My aim was to find the pressure for which the lattice parameter a of MgZnO2 (R3m) comes to 3.212 Å with an accuracy of 0.003 Å. I did this with PET-MAD-S 1.6 in UPET. I could only run the calculations at 0, 2, 4 and 8 GPa.

I started at 0 GPa and got 3.228 Å. Because pressure usually shortens the lattice parameters, and my value was too high, I tried 4 GPa next and obtained 3.199 Å. From a linear estimate based on the last two runs, the target should be at about 2.2 GPa. I ran the closest available setting, 2 GPa, and got 3.213 Å. Since this lies within the tolerance, I took it as the final result and stopped.